At which biaxial strain in the (10-10) plane does the minimum direct gap of SiGe3O8 (R-3) equal 3.657 eV, within 0.030 eV? HSE06@PBE calculations in GPAW 26.7.0 are used to answer this. Structural relaxation had been carried out beforehand with r2SCAN. Runs are available at -3, -2, -1 and 0 % and at no intermediate or further settings.

The first run, at −3 %, gives 4.050 eV.

The first run used a setting at one end of the available range, and the result was too high. Only settings on one side are therefore left, and −2 % was run next. It gave 3.862 eV.

A linear estimate based on the last two runs gives −0.9 %. This is rounded to the nearest available setting, −1 %, which gives 3.668 eV.

Since this is close enough to 3.657 eV, the search is complete.

The table below records each of the runs described above in the sequence in which they were carried out.

| strain (%) | minimum direct gap (eV) |
|---|---|
| −3 | 4.050 |
| −2 | 3.862 |
| −1 | 3.668 |